### Searching crystals of space group I-4 for a target minimum direct gap

Target: a minimum direct gap of 2.4 eV ± 0.3 eV, among 11 crystals of space group I-4. Each minimum direct gap is calculated individually with PBE0@PBE in GPAW. The crystal structures were relaxed beforehand with PBEsol. The table below lists the known mean atomic mass for every candidate.

```json
[
  {"candidate": "SnPbS4", "mean atomic mass (u)": 76},
  {"candidate": "CdGePbS4", "mean atomic mass (u)": 74},
  {"candidate": "AlGaIn2N4", "mean atomic mass (u)": 48},
  {"candidate": "AlBiO4", "mean atomic mass (u)": 50},
  {"candidate": "BPO4", "mean atomic mass (u)": 18},
  {"candidate": "HfSi5N8", "mean atomic mass (u)": 31},
  {"candidate": "AlGaIn2P4", "mean atomic mass (u)": 56},
  {"candidate": "BNO4", "mean atomic mass (u)": 15},
  {"candidate": "BAsO4", "mean atomic mass (u)": 25},
  {"candidate": "SiGeS4", "mean atomic mass (u)": 38},
  {"candidate": "YAl2InN4", "mean atomic mass (u)": 39}
]
```

For crystals of space group I-4, earlier results link a higher mean atomic mass to a smaller minimum direct gap in most cases. This trend guides which candidate is tried next. The first candidate is CdGePbS4, with a minimum direct gap of 3.8 eV. Too high. The next candidate, SnPbS4, has a higher mean atomic mass of 76 u and gives 2.4 eV. The search therefore ends here, with this crystal as the one sought.